Which pressure brings HfSi2GeO8 (Pmmm) to the set mean nearest-neighbour distance

This search looks for the pressure that brings the mean nearest-neighbour distance of HfSi2GeO8 (Pmmm) to 1.8407 Å, within 0.0020 Å, using PBEsol in GPAW. Runs are possible only at 0, 5, 10 and 20 GPa.

At 0 GPa the result is 1.8535 Å. Pressure usually brings the atoms closer together. With the current value too high, that points to 10 GPa, which gives 1.8288 Å. A linear estimate from the last two runs points to about 5.2 GPa. The closest available setting, 5 GPa, gives 1.8407 Å. Target reached within the tolerance after three runs, so no further runs are needed.

The runs, in the sequence they were carried out:

\begin{tabular}{lr}
\hline
pressure (GPa) & mean nearest-neighbour distance (Å) \\
\hline
0 & 1.8535 \\
10 & 1.8288 \\
5 & 1.8407 \\
\hline
\end{tabular}